Among 11 crystals of space group Cm, we want one whose minimum direct gap is 1.090 eV, within 0.060 eV. The minimum direct gap is calculated for each candidate in turn, with PBE in SIESTA.

For each candidate, the formation energy from earlier calculations is listed below.

```
candidate	formation energy (eV/atom)
Pt2Sn2SeS7	-0.3952
Mg5CdO6	-2.4631
Zn6SnTe6Se	-0.3124
AlGa2In3N6	-0.4527
Y3ScO6	-3.6569
HgPb4SeS4	-0.5462
Sc4InB2N7	-1.1921
Ga4SbP3	-0.3120
Pb3TeSeS	-0.5295
Zn2SeS	-0.7857
Mg3HgS4	-1.1780
```

The choice is guided by earlier results for crystals of space group Cm, where a higher formation energy usually came with a smaller minimum direct gap.

Our first run is on Y3ScO6, which gives 4.035 eV. That is too high, so we move to a crystal with a higher formation energy: Zn2SeS, at −0.7857 eV/atom. It gives 1.718 eV. Above target, so on to Zn6SnTe6Se, where the formation energy is higher (−0.3124 eV/atom). It gives 0.675 eV. The straight line through the two most recent results hits the target at about −0.5007 eV/atom in formation energy. Nearest remaining is Pb3TeSeS, at −0.5295 eV/atom, giving 0.574 eV. The result for Pb3TeSeS goes the opposite way from what the rule of thumb suggests. Clearly more than formation energy is at play here. We keep going. Since the value is too low, we try HgPb4SeS4, which has a lower formation energy of −0.5462 eV/atom. Result: 1.121 eV. The search is done, since this crystal is the match. Total: five runs.